For SiO2 (P3_121), the biaxial strain in the (0001) plane is changed until the band gap is 5.645 eV, within 0.005 eV. All runs are done with PBE in GPAW 26.7.0. Only the values -0.75, 0, +0.75 and +1.5 % can be sampled in the calculations.

The starting point is 0 %. It gives 5.610 eV. The result is below the target. A single run cannot show the direction, so the next run is at +0.75 %. It gives 5.576 eV. The last two runs, joined by a straight line, point to about -0.77 %. At -0.75 %, the nearest available setting, the result is 5.647 eV. This meets the target of 5.645 eV within the tolerance. The search ends.